Matching a required work function within a set of films with (0001) faces

Which of 10 films with (0001) faces reaches a work function of 3.2 eV, within 0.1 eV, is settled by calculation. With PBEsol in VASP, the candidates are treated one at a time. Earlier calculations give the mean nearest-neighbour distance of every candidate. These values are collected in the following table.

| candidate | crystal structure | film | mean nearest-neighbour distance (Å) |
|---|---|---|---|
| Sc(0001) | hcp | 10.2 Å | 3.11 |
| La(0001) | P6_3/mmc | 8.8 Å | 3.52 |
| FeCo2(0001) | – | 12 Å, Co at the surface | 2.45 |
| Co3Mo(0001) | P6_3/mmc | 8.1 Å | 2.43 |
| Sb(0001) | R-3m | 7.4 Å | 2.92 |
| PtRu2(0001) | – | 13 Å, Pt at the surface | 2.62 |
| Ni(0001) | hcp | 12.1 Å | 2.43 |
| Zr2Ta3(0001) | R-3m | 4.9 Å | 2.65 |
| Rh(0001) | hcp | 8.7 Å | 2.64 |
| Al(0001) | P6_3/mmc | 7.1 Å | 2.82 |

Within films with (0001) faces, earlier results show a larger mean nearest-neighbour distance mostly paired with a smaller work function, and this is what guides the choice here.

The first candidate is Co3Mo(0001), whose work function comes out as 5.2 eV. This is too high, so the next candidate should have a larger mean nearest-neighbour distance: Sc(0001), with a mean nearest-neighbour distance of 3.11 Å. It gives 3.5 eV. To bring the value down, we move to a larger mean nearest-neighbour distance and take La(0001), at 3.52 Å. The calculation gives 3.2 eV. The result meets the target of 3.2 eV within the tolerance, and this crystal is the one sought.